## Screening crystals that contain scandium for a given heat capacity at 300 K

We search 10 crystals that contain scandium for a heat capacity at 300 K of 22.9 J/(K·mol of atoms), allowing 0.3 J/(K·mol of atoms). The heat capacity at 300 K of each candidate is computed separately with PBEsol in VASP. For each candidate, the mean nearest-neighbour distance is known from earlier calculations and is shown below.

\begin{tabular}{lr}
\hline
candidate & mean nearest-neighbour distance (Å) \\
\hline
ScAlAg2 (Heusler) & 2.82 \\
ScSb (rock salt) & 2.90 \\
ScGaIn2N4 (R-3m) & 2.23 \\
LuScP2O8 (I-4m2) & 1.66 \\
ScPt3 (Cu3Au type) & 2.80 \\
ScCuS2 (P3m1) & 2.32 \\
Sc2GaInN4 (R-3m) & 2.22 \\
Sc4BiSb3 (Pm-3m) & 2.92 \\
ScHf3B8 (P6/mmm) & 2.04 \\
ScNbO4 (P2/c) & 1.94 \\
\hline
\end{tabular}

Candidates are chosen using a trend seen in earlier results for crystals that contain scandium. Those with a larger mean nearest-neighbour distance mostly show a higher heat capacity at 300 K.

Starting with ScAlAg2, we obtain 24.6 J/(K·mol of atoms). Since the value is above the target, we turn to ScPt3, with a smaller mean nearest-neighbour distance of 2.80 Å. It returns 24.6 J/(K·mol of atoms). The result exceeds the target. We move to a smaller mean nearest-neighbour distance and take ScGaIn2N4 (2.23 Å), which yields 21.0 J/(K·mol of atoms). To raise the value, the next candidate has a larger mean nearest-neighbour distance. This is ScCuS2 at 2.32 Å, giving 22.9 J/(K·mol of atoms). This crystal falls within the tolerance and is therefore the match. The search took four runs.